At which pressure does the minimum direct gap of CdS (zinc blende) come to 1.126 eV, within 0.020 eV? Runs with PBEsol in Quantum ESPRESSO 7.5 were made to find out. Runs were possible only at the following settings: 0, 2, 4 and 8 GPa.

The run at 2 GPa came first and gave 1.031 eV.

Too low so far. One run alone could not show the direction, and a second was made at 8 GPa, with 1.163 eV.

The target lay between the results at 2 GPa and 8 GPa, so the next run was made at 4 GPa, between the two. It gave 1.081 eV.

Neither 4 GPa nor 8 GPa, adjacent among the available settings, gave a result within the tolerance, although 1.126 eV lay between their results. Interpolating linearly between the two suggested about 6.2 GPa. The better result came from 8 GPa, with 1.163 eV.